The goal is a density of 7.7 g/cm³ for TiS (WC type), with a tolerance of 0.3 g/cm³. We vary the share of Ti replaced by Hf and calculate each case with PET-OMAD-S in UPET 0.3.1. Only a fixed set of settings can be run: 0, 12.5, 50, 75 and 100 %.

We start at 12.5 %. The result is 5.5 g/cm³. The result is too low, but one point alone does not show the direction. A second run at 0 % gives 4.6 g/cm³. The last two runs define a straight line. It meets the target at about 43 %, so we take the nearest setting, 50 %. The result is 7.7 g/cm³. We are now within the tolerance, and the search is complete.